For TiNbN2 (C2/m), the aim is to find the strain along [010] under uniaxial stress at which the volume per atom becomes 10.20 Å³, within 0.01 Å³. This was done with PET-MAD-S 1.6, using UPET 0.3.1. I should say that runs are possible at -1.5, -0.75, 0, +0.75 and +1.5 % and at nothing in between.

Starting at 0 %, the result was 10.15 Å³. The value so far is too low. Since stretching a crystal usually gives it more volume, the next setting belongs on the side that corrects this, so I tried +1.5 %, which gives 10.20 Å³. This result is close enough to 10.20 Å³, so no further runs are needed. The search took two runs in total.